The target is an effective hole mass of 0.81 mₑ, with a tolerance of 0.04 mₑ. There are 10 crystals that contain mercury to choose from. Each effective hole mass comes from an mBJ calculation in VASP. Before these calculations, all structures had been relaxed with PBE. Each candidate has a known minimum direct gap from previous calculations. The table shows these values.

| candidate | minimum direct gap (eV) |
|---|---|
| Mg2HgAsP (P3m1) | 0.437 |
| Zn5HgS6 (P3m1) | 2.055 |
| AgHgAsS3 (Cc) | 1.853 |
| ZnCdHgSe3 (P3m1) | 1.051 |
| ZnHgS2 (P3m1) | 1.588 |
| ZnHgSe2 (P3m1) | 0.919 |
| LiCuHgI4 (P222) | 1.036 |
| Zn3HgS4 (P3m1) | 1.991 |
| ZnHgTeSe (R3m) | 0.484 |
| HgPbTeSe (R3m) | 0.932 |

For crystals that contain mercury, earlier data link minimum direct gap and effective hole mass. A larger minimum direct gap mostly comes with a larger effective hole mass. The search follows this link. Candidate one is Zn3HgS4. Its calculated effective hole mass is 0.74 mₑ. The last result is too low. A larger minimum direct gap should help, so Zn5HgS6 (2.055 eV) is calculated. It gives 0.80 mₑ. This crystal reaches 0.81 mₑ within the tolerance. The search stops here.